# Finding the strain along [0001] under uniaxial stress that gives Cd6TeSe3S2 (P31m) the desired mean nearest-neighbour distance

This section follows a search for the strain along [0001] under uniaxial stress that brings the mean nearest-neighbour distance of Cd6TeSe3S2 (P31m) to 2.596 Å, with a tolerance of 0.001 Å, based on PBEsol runs in VASP. Runs are available at -1.2, 0, +1.2 and +2.4 % and at no other settings, which means the setting in question can only be one of these.

Starting at 0 %, the calculation gives 2.590 Å. It is known that stretching a crystal usually moves its atoms apart. With the current value too low, this pointed the search toward +1.2 %, and the run there gave 2.593 Å. Drawing a straight line through the two most recent points puts the target at roughly +2.4 %, and the run at +2.4 %, the nearest available setting, yields 2.597 Å. That is close enough to 2.596 Å to fall within the tolerance, and no further runs were needed.